We determine the biaxial strain in its plane for which the film height of GaIn5Te4Se2 (single layer) comes to 5.649 Å, within 0.007 Å, by a sequence of calculations with PBEsol in GPAW 26.7.0. At settings other than 0, +1, +2 and +3 %, no runs could be done.

At +2 %, the first calculation yields 5.601 Å. Being too low, the result calls for a change of setting whose direction is not yet known. The run at +3 % gives 5.555 Å.

A straight line through the last two runs reaches the target at about +1.0 %. The nearest available setting is +1 %, which gives 5.647 Å. With this value the tolerance is met, and the search is complete.